Calculations with LDA, performed in VASP, are used to locate the pressure at which TiTaCN (R3m) has a Fermi velocity of 7.09 ×10⁵ m/s, within 0.01 ×10⁵ m/s. Within this study, a crystal can be computed at 0, 2, 4 and 6 GPa only.

A first calculation at 0 GPa yields 6.92 ×10⁵ m/s. With the extreme setting of the first run giving too low a result, every remaining candidate lay on a single side of it. Of these, 4 GPa was tried next, and the calculation returned 7.04 ×10⁵ m/s.

A linear estimate from the two most recent results points to roughly 5.7 GPa. The closest setting that can be used is 6 GPa, and it yields 7.09 ×10⁵ m/s. The result falls within the tolerance, which concludes the search.